Finding the strain along [001] under uniaxial stress that sets the mean nearest-neighbour distance of Ba2SrTi3O9 (Pmm2)

Which strain along [001] under uniaxial stress gives Ba2SrTi3O9 (Pmm2) a mean nearest-neighbour distance of 2.0920 Å, within 0.0009 Å? Runs with PBE in VASP are used to find it. Runs are available only at -3.6, -2.4, -1.2 and 0 %.

The first run, at 0 %, gives 2.0817 Å. The starting setting was the most extreme one available. Its value fell short of the target. Settings on the far side do not exist, so the search moved the other way. With −2.4 %, the value is 2.0922 Å. The target of 2.0920 Å is reached within the tolerance. The search ends here after two runs.